Which of 10 crystals of space group P3m1 has an effective hole mass of 0.17 mₑ, within 0.02 mₑ, is determined by calculating the effective hole mass of one candidate at a time with PBEsol in SIESTA.

The candidates and their band gap, known from earlier calculations, are as follows.

<table>
<tr><th>candidate</th><th>band gap (eV)</th></tr>
<tr><td>Mg3Te2Se</td><td>1.924</td></tr>
<tr><td>Al2GaSb3</td><td>0.564</td></tr>
<tr><td>Cd8TeSe7</td><td>0.582</td></tr>
<tr><td>CaZnCdO3</td><td>0.637</td></tr>
<tr><td>Al2GaAs3</td><td>1.135</td></tr>
<tr><td>Al2GaP3</td><td>1.432</td></tr>
<tr><td>TiSi3O8</td><td>4.240</td></tr>
<tr><td>GaB2PN2</td><td>0.594</td></tr>
<tr><td>MgZn5Te6</td><td>1.326</td></tr>
<tr><td>MgZnCdTe3</td><td>1.080</td></tr>
</table>

For crystals of space group P3m1, earlier results indicate that the effective hole mass is mostly larger where the band gap is larger. This trend is used to select the next candidate.

Starting with Mg3Te2Se, the calculated effective hole mass is 0.45 mₑ.

This is above the target, so a crystal with a smaller band gap is taken next: Al2GaAs3, with a band gap of 1.135 eV. It gives 0.17 mₑ.

The value is within the tolerance of the target, so this is the crystal that was looked for, and two runs were needed.